I looked for a crystal among 13 crystals of space group P3m1 whose band gap is 3.4 eV to within 0.1 eV, computing one at a time with HSE06 in VASP 6.6.1. The crystal structures used here were relaxed with PBE first.

For all candidates the mean atomic mass is known already:

| candidate | mean atomic mass (u) |
|---|---|
| Zn3Hg5SeS7 | 94 |
| YAl3B2N6 | 23 |
| AlGa2AsP2 | 51 |
| GeSn2Te2Se | 107 |
| ScInPN | 51 |
| BaTi3Pb2O9 | 56 |
| CuAg2Br2Cl | 79 |
| CdHgS2 | 94 |
| Y3Sc2InN6 | 46 |
| Cd8Te3Se4S | 102 |
| CdPbSe2 | 119 |
| ScAl3N4 | 23 |
| B3SbP2 | 36 |

The choice uses a trend from earlier results for crystals of space group P3m1: where the mean atomic mass is higher, the band gap is mostly smaller.

1. CdPbSe2 goes first and gives a band gap of 1.6 eV.
2. Too low. A lower mean atomic mass should help, so the next candidate is CuAg2Br2Cl, with a mean atomic mass of 79 u. It gives 1.7 eV.
3. Fell short. Next, B3SbP2, whose mean atomic mass is lower at 36 u, gives 0.9 eV.
4. That went against the rule of thumb: B3SbP2 is further from the target, so more than the mean atomic mass matters. As the value fell short of the target, YAl3B2N6, whose mean atomic mass is lower at 23 u, was calculated next and gave 3.4 eV.

This crystal fits, so the search stops.